For AlN (wurtzite), the task is to find the strain along [11-20] under uniaxial stress at which the volume per atom equals 10.65 Å³ to within 0.01 Å³. The runs below are PBE calculations done in GPAW. The runs can only be made at the following settings: -1, 0, +1 and +2 %.

The search begins with a run at 0 %, which gives 10.71 Å³. At this point the value is too high. It is known that stretching a crystal usually gives it more volume, so the search moves to -1 %. The result there is 10.65 Å³. This meets the tolerance, and the search finishes.